We search for the biaxial strain in the (111) plane that brings the in-plane stress of C (diamond) to 12.139 GPa, allowing 1.000 GPa, using PET-OMat-S in UPET. The setting can take the values -1, -0.5, +0.5 and +1 %, and runs at intermediate settings are not possible.

A first run at -0.5 % yields -6.197 GPa.

The value so far is too low. Since more stretching needs more tensile stress, the next run moves to +1 %. It gives 11.447 GPa.

That meets the target of 12.139 GPa within the tolerance. The search ends after two runs.